Search over share of I replaced by Br for a target ionisation energy in PbI2 (single layer)

The task was to find the share of I replaced by Br at which the ionisation energy of PbI2 (single layer) reached 6.17 eV, within 0.03 eV. This was determined with PBEsol calculations in Quantum ESPRESSO 7.5. All calculations used structures previously relaxed at the LDA level. Only the settings 0, 12.5, 50 and 100 % were available for runs.

The first run, at 50 %, gave 6.34 eV. The first value was above the target. A probe at 0 % was made next and yielded 6.19 eV. That value lay within the tolerance, and the search was closed.